# Searching among crystals that contain gallium for a given band gap

The task is to find, among 17 crystals that contain gallium, a crystal with a band gap of 1.651 eV, to within 0.080 eV. Each candidate is calculated separately with PBE+D3(BJ) in VASP 6.6.1. A different method, PBEsol, was used to relax the structures first. We start from what is known. The following table lists the mean atomic mass of each candidate.

| candidate | structure | mean atomic mass (u) |
|---|---|---|
| Al2GaIn3Sb6 | P3m1 | 100 |
| GaCuSe2 | I-42d | 73 |
| ZnGa4CdO8 | F-43m | 42 |
| Ga3SbAs2 | P3m1 | 80 |
| Al2GaSb2As | Cm | 74 |
| GaP | wurtzite | 50 |
| Sr2Al5Ga3 | P2 | 52 |
| Li2Ga4CuAgS8 | Amm2 | 45 |
| Li3AlGa2S5O | Cm | 30 |
| CaGa2 | R-3m | 60 |
| GaIn2Sb3 | Imm2 | 111 |
| Li2AlGaO4 | C2/m | 22 |
| Ga13C2 | R-3m | 62 |
| Al2GaInN4 | P1 | 37 |
| GaBSbAs | R3m | 69 |
| AlGa4SbAs4 | I-4m2 | 73 |
| GaIn2Sb3 | P3m1 | 111 |

In earlier results for crystals that contain gallium, crystals with a higher mean atomic mass mostly show a smaller band gap. The choice of candidate follows this trend.

We begin with GaBSbAs. Its band gap comes out as 0.621 eV. That is too low, so next we pick a crystal with a lower mean atomic mass: Li2Ga4CuAgS8, at 45 u. It gives 1.225 eV. The last two results define a straight line. It reaches the target at a mean atomic mass of roughly 28 u, so we take Li3AlGa2S5O, with 30 u. The result is 1.655 eV. The result lies within the tolerance, so we have found the crystal we wanted after three runs.